**Tuning the density of CeCuAgGe2 (I-4m2) by biaxial strain in the (001) plane**

The task is to find the biaxial strain in the (001) plane at which the density of CeCuAgGe2 (I-4m2) reaches 7.95 g/cm³, within 0.01 g/cm³. This is determined by calculations with PET-OMat-S in UPET. Settings other than -1, -0.5, 0, +0.5 and +1 % cannot be run.

At 0 %, the calculated value is 7.90 g/cm³.

Given that the present value is too low and that stretching a crystal usually lowers its density, the appropriate next setting is -0.5 %. It gives 7.95 g/cm³. This is within the tolerance, and the search ends.